# Search over biaxial strain in the (001) plane for the target volume per atom of AlAgSeS (I2_12_12_1)

At which biaxial strain in the (001) plane does the volume per atom of AlAgSeS (I2_12_12_1) reach 22.318 Å³, within 0.020 Å³? We answer this with PBEsol calculations in GPAW. The available runs cover -3, -2, -1 and 0 % and no other settings.

The first run, at -3 %, gives 21.901 Å³.

Because stretching a crystal usually gives it more volume, a result that is too low points to -1 % as the next setting. That run gives 22.185 Å³.

From a linear estimate on the last two points, the target lies at about -0.1 %. The run at the nearest setting, 0 %, gives 22.309 Å³.

The target of 22.318 Å³ is met within the tolerance, so no further run is needed.